The question in this part is which of 11 crystals that contain tellurium has a band gap of 0.370 eV, within 0.090 eV, where the band gap is calculated for one candidate at a time with PBE+D3 in Quantum ESPRESSO. Before these calculations, the structures of the crystals had been relaxed with a different method, PBEsol.

The following table gives the mean atomic mass of each candidate, which was known before the search.

| candidate | structure | mean atomic mass (u) |
|---|---|---|
| Ag2Te | P2_1/c | 114 |
| Zn6Te5Se | Cm | 92 |
| Hg5TeSe2S2 | R3m | 135 |
| MgCd3Te2Se2 | P3m1 | 97 |
| Zn2TeS | P3m1 | 73 |
| Zn4Te2SeS | Amm2 | 78 |
| AgInTe2 | R-3m | 119 |
| MgTe | wurtzite | 76 |
| Cd2TeSe | P3m1 | 108 |
| Zn4Te3Se | Amm2 | 90 |
| Mg6Te5Se | Cm | 72 |

Previous results for crystals that contain tellurium reveal a tendency for a higher mean atomic mass to accompany a smaller band gap, and the candidates were chosen with this in mind. The first calculation was done for Zn6Te5Se, and the result is 1.153 eV. The value is above the target, so the search moves to a candidate with a higher mean atomic mass. This is Cd2TeSe, whose mean atomic mass is 108 u, and it gives 0.257 eV. The result is too low, which points to a lower mean atomic mass. The next candidate is therefore MgCd3Te2Se2, with a mean atomic mass of 97 u, and it gives 0.424 eV. This value is sufficiently close to the target, so this crystal is the one the search was aiming for.